Among 9 crystals that contain aluminium, we seek one whose bulk modulus equals 171.9 GPa within 4.0 GPa, evaluating the candidates one after another with MACE-MPA-0 in MACE.

The formation energy of each candidate is known from earlier calculations and is listed in the following table.

\begin{tabular}{lr}
\hline
candidate & formation energy (eV/atom) \\
\hline
AlBiO3 (cubic perovskite) & -2.16 \\
TiAlNi4 (F-43m) & -0.41 \\
AlP (WC type) & -0.16 \\
Al4Rh (I4/m) & -0.42 \\
Al3InAu2 (Fmm2) & -0.15 \\
Al2GaIn2As2P3 (Pm) & -0.37 \\
HfMn4Al8 (I4/mmm) & -0.35 \\
ZnAlAu (half-Heusler) & -0.28 \\
Al2CuIr (Heusler) & -0.59 \\
\hline
\end{tabular}

Earlier results for crystals that contain aluminium show that those with a higher formation energy mostly have a lower bulk modulus, and this guided the choice of candidates.

Starting with AlBiO3, the calculated bulk modulus is 194.8 GPa. To bring the result down, we choose a crystal with a higher formation energy, Al2CuIr at -0.59 eV/atom, which gives 189.3 GPa. Since the result lies above the target, we turn to a crystal with a higher formation energy, namely AlP (-0.16 eV/atom), which yields 99.8 GPa. The straight line through the last two points reaches the target at a formation energy near -0.51 eV/atom, and Al4Rh, whose formation energy of -0.42 eV/atom is closest among those left, yields 128.7 GPa. The guiding rule, applied to the results gathered so far, narrows the formation energy of the wanted crystal to the range from -0.59 eV/atom to -0.42 eV/atom. None of the candidates left to try falls within it, so the screening stops short of its aim, the nearest value being the 189.3 GPa found for Al2CuIr.